Calculations with PET-OMat-S in UPET are used to find the pressure at which Ge2SnTe3 (I4/mmm) attains a change in volume per atom of -3.4 %, to within 0.4 %. Runs can be carried out at 1.5, 3, 4.5 and 6 GPa, and at no other setting.

At 3 GPa, the initial run gives -6.0 %. This value is too low, and a single run does not show which direction to take, so a second run is made at 6 GPa. It gives -10.6 %. A straight line through the last two runs reaches the target at about 1.3 GPa. The nearest available setting is 1.5 GPa, which gives -3.2 %. With the result inside the tolerance, the search is complete after three runs.